## Finding the pressure that sets the lattice parameter c of NaNb2FeO6 (P4/mmm)

Which pressure brings the lattice parameter c of NaNb2FeO6 (P4/mmm) to 7.88 Å? We accept results within 0.01 Å. Each run is done with UPET at the PET-OMat-S level. Only the settings 0, 2.5, 5 and 10 GPa are available for runs.

The search begins at 2.5 GPa, with a result of 7.97 Å.

The search stands at a value that is too high. It is known that pressure usually shortens the lattice parameters. Following that, the next setting is 10 GPa. It gives 7.88 Å.

That is within the tolerance of the target. The search ends here.